This section determines the strain along [001] under uniaxial stress at which LaMnGe (P4/nmm) has a uniaxial stress of 0.355 GPa, within 0.080 GPa, using LDA in the unnamed code. Runs are restricted to -2, -1, +1 and +2 %, and no intermediate settings can be computed.

A first run at -2 % results in -0.999 GPa. So far the value is too low. Since more stretching needs more tensile stress, the next setting lies on the side that corrects this, and -1 % gives -0.483 GPa. The last two runs, joined by a straight line, point to about +0.6 %. Taking the nearest setting, +1 %, gives 0.410 GPa. The target of 0.355 GPa is met within the tolerance, and no further runs are needed.